The question is which pressure brings the volume per atom of PdTe2 (CdI2 type) to 25.920 Å³, within 0.100 Å³. Runs with PBE in CP2K 2026.2 are used to find it. The search is restricted to 0, 2, 4 and 8 GPa, since runs are possible at these settings alone.

The initial setting is 8 GPa. It gives 23.269 Å³. The last result was too low. The correction follows from the fact that pressure lowers the volume per atom. The next run was made at 2 GPa. This gave 25.065 Å³. The last two runs suggest, by a linear estimate, a setting of about -0.9 GPa. The closest available one is 0 GPa. It gives 25.983 Å³. The result meets the target of 25.920 Å³ within the tolerance. No further run is needed, and the search ends after three runs.

The runs described above are summarised below in chronological order.

| pressure (GPa) | volume per atom (Å³) |
|---|---|
| 8 | 23.269 |
| 2 | 25.065 |
| 0 | 25.983 |